### Adjusting pressure to obtain a given volume per atom for Sb (Pm-3m)

I want to find the pressure at which Sb (Pm-3m) has a volume per atom of 29.830 Å³, within 0.040 Å³. For this, I run PBE calculations in ABINIT. I can run the calculations only at the following settings: 0, 0.5, 1 and 1.5 GPa.

My first calculation is at 0 GPa, with a result of 30.132 Å³.

The result so far is too high. Since pressure lowers the volume per atom, I move to 0.5 GPa, which gives 29.855 Å³.

That meets the target of 29.830 Å³ within the tolerance, and the search ends after two runs.